The search covers 11 crystals of space group P4/mmm and seeks a density of 5.30 g/cm³, within 0.20 g/cm³. Each step is one PBE calculation in GPAW 26.7.0.

The table lists the known mean atomic mass of each candidate.

\begin{tabular}{lr}
\hline
candidate & mean atomic mass (u) \\
\hline
Al5Pt & 55.0 \\
Ba2AlAsSe6 & 85.0 \\
CaZrAl2O6 & 28.1 \\
SrCaTi2O6 & 31.9 \\
Li3TlTeSe2 & 73.0 \\
TiPbSeO2 & 73.2 \\
Ba2HfReO6 & 73.5 \\
SrMgCl4 & 42.3 \\
TaNbGe2 & 104.8 \\
FeSi2 & 37.3 \\
Li2Mg3As2Te & 45.5 \\
\hline
\end{tabular}

In earlier results for crystals of space group P4/mmm, mean atomic masses and densities mostly rise together. A higher mean atomic mass thus suggests a higher density.

Starting with SrCaTi2O6, the calculation gives 4.42 g/cm³. To raise the result, the next crystal has a higher mean atomic mass: SrMgCl4, 42.3 u, giving 2.78 g/cm³. Against the rule of thumb, the result for SrMgCl4 lies further from the target. Mean atomic mass alone does not decide the outcome, and the search goes on. Since the value is too low, the next candidate has a higher mean atomic mass: Li3TlTeSe2, with 73.0 u. Result: 4.48 g/cm³. By a straight line through the last two points, the target lies near a mean atomic mass of 87.8 u. Ba2AlAsSe6, with 85.0 u, comes closest and gives 5.22 g/cm³. That is the crystal we were looking for, found after four runs.